On the biaxial strain in the (001) plane needed for a given mean nearest-neighbour distance in KLaRuO4 (I4mm)

The question here is the biaxial strain in the (001) plane at which KLaRuO4 (I4mm) attains a mean nearest-neighbour distance of 2.091 Å, within 0.001 Å, and it is answered by calculations with PBEsol in the unnamed code. Runs could be performed at 0, +1.5, +3 and +4.5 % and at no other settings.

A first calculation at 0 % gives 2.085 Å. Here the value was too low, and stretching a crystal usually moves its atoms apart. The next setting chosen on that basis was +1.5 %, giving 2.091 Å. Since this is within the tolerance of the target value, the search was complete after two runs.